We look for the pressure that brings the minimum direct gap of InAgO2 (R-3m) to 1.139 eV, with a tolerance of 0.020 eV, using LDA calculations in FLEUR MaX-R8.1. Structural relaxation was done beforehand, with PBEsol. The set of available settings is limited to 0, 4, 8 and 16 GPa.

At 0 GPa, the first calculation gives 1.013 eV. At the extreme setting the value is too low. With no setting further out to try, the search has to continue on the opposite side, and 8 GPa is the next candidate. Its result is 1.181 eV.

With the target bracketed by the runs at 0 GPa and 8 GPa, the next choice is 4 GPa. This gives 1.104 eV. Neither 4 GPa nor 8 GPa gives a result within the tolerance, even though the target of 1.139 eV lies between them and they are adjacent settings. The closest result is that of 4 GPa, namely 1.104 eV, and a linear estimate places the target at about 5.8 GPa.